### Finding a target cohesive energy among crystals that contain silicon

Which of 8 crystals that contain silicon has a cohesive energy of 3.87 eV/atom, within 0.02 eV/atom? We calculate the cohesive energy with r2SCAN in VASP 6.6.1, one candidate at a time. The calculations start from crystal structures that r2SCAN+D3(BJ) has already relaxed. Below we list the mean atomic mass of the candidates, known beforehand.

\begin{tabular}{lr}
\hline
candidate & mean atomic mass (u) \\
\hline
SiTeS (Ima2) & 62.6 \\
SiO2 (CdI2 type) & 20.0 \\
SiS2 (CdI2 type) & 30.7 \\
SiSe2 (CdI2 type) & 62.0 \\
SiS2 (Ibam) & 30.7 \\
SiSeS (P2/m) & 46.4 \\
Si2TeS3 (Cm) & 46.7 \\
SiS2 (P4\_2/nmc) & 30.7 \\
\hline
\end{tabular}

Among crystals that contain silicon, a higher mean atomic mass mostly goes with a lower cohesive energy, according to earlier results. This guides our next pick. Our first choice, SiS2 (Ibam), yields 4.28 eV/atom. The value is too high. Next comes SiSeS, whose mean atomic mass of 46.4 u is higher, and it gives 3.87 eV/atom. This crystal meets the requirement, and we end the search.